Aim: among 12 crystals that contain magnesium, find one with a density of 10.0 g/cm³, within 0.1 g/cm³. Candidates are calculated one by one with PBE in SIESTA. Below are the candidates and their already known mean atomic mass.

| candidate | mean atomic mass (u) |
|---|---|
| Mg3Ga2Pt3 (Pmm2) | 99.7 |
| BaMgSO (R3m) | 52.4 |
| MgAl2 (cubic Laves) | 26.1 |
| MgIn2SbP (P6_3mc) | 81.3 |
| MgZn2CdO4 (P3m1) | 41.4 |
| Mg2SbBr (R-3m) | 62.6 |
| MgTe (P6_422) | 76.0 |
| Mg3Cd2O5 (R-3m) | 37.8 |
| Mg3Zn2CdTe6 (Pm) | 90.1 |
| Mg5CdO6 (Cm) | 27.5 |
| MgSc (CsCl type) | 34.6 |
| MgSiO3 (C2/m) | 20.1 |

In earlier results for crystals that contain magnesium, the density was mostly higher where the mean atomic mass was higher. This rule, limited to crystals that contain magnesium, informs the selection.

For MgIn2SbP, the first candidate, the density is 4.9 g/cm³.

The result falls short. Choosing a higher mean atomic mass leads to Mg3Ga2Pt3 (99.7 u), which gives 10.0 g/cm³.

This crystal is the one sought. The search is complete after two runs.